At which biaxial strain in the (010) plane does the density of Na2SiO3 (Cmc2_1) hit 2.582 g/cm³, within 0.007 g/cm³? We find out by running PBEsol calculations in VASP 6.6.1. The settings available for runs are -2.4, -1.2, 0, +1.2 and +2.4 %, and only those.

Starting point: 0 %, which gives 2.616 g/cm³. So far the result is too high. We know that stretching a crystal usually lowers its density, so that points to +1.2 % as the next setting. It gives 2.579 g/cm³.

That is inside the tolerance, so the search stops here after two runs. Interpolated between runs, the setting for exactly 2.582 g/cm³ comes to about +1.10 %.